Calculations with r2SCAN in VASP 6.6.1 were made to find at which biaxial strain in the (001) plane the volume per atom of Y3GeN3O2 (Fmm2) would come to 12.58 Å³, with a tolerance of 0.02 Å³. Only the settings -0.75, 0, +0.75 and +1.5 % were open to calculation.

The first run, at +0.75 %, gave 12.72 Å³. So far the result had been too high. It is known that stretching a crystal usually gives it more volume. The search therefore moved to -0.75 %, and this gave 12.46 Å³. A linear estimate from the last two runs placed the target near -0.06 %. The run was made at the nearest available setting, 0 %, and gave 12.59 Å³. With this value inside the tolerance, the search was complete after three runs.